Which of 9 crystals of space group Pm that contain phosphorus has a band gap of 2.16 eV, within 0.04 eV? The band gap is calculated with HSE06@PBE in GPAW for one candidate at a time. The structures entering these calculations are those obtained earlier by relaxation with PBEsol.

The search can draw on the mean atomic mass of each candidate, already known and given in the table below.

| candidate | mean atomic mass (u) |
|---|---|
| NaLaZn3CdP4 | 59.43 |
| AlGa2BP4 | 37.64 |
| Al2In4SbP5 | 65.82 |
| NaLaZn2Cd2P4 | 64.14 |
| Al4AsP3 | 34.47 |
| NaLaZnCd3P4 | 68.84 |
| Ga6SbAsP4 | 61.58 |
| AlGa5P6 | 46.79 |
| Al4GaIn3As2P6 | 53.61 |

Earlier results for crystals of space group Pm that contain phosphorus show that those with a higher mean atomic mass mostly have a smaller band gap. This relation guides the choice among the candidates.

The first candidate is NaLaZn3CdP4, whose band gap comes out as 1.15 eV. Too low a result calls for a lower mean atomic mass. The choice falls on Al4AsP3, whose mean atomic mass is 34.47 u, and it gives 2.15 eV. It is thus the crystal that was looked for.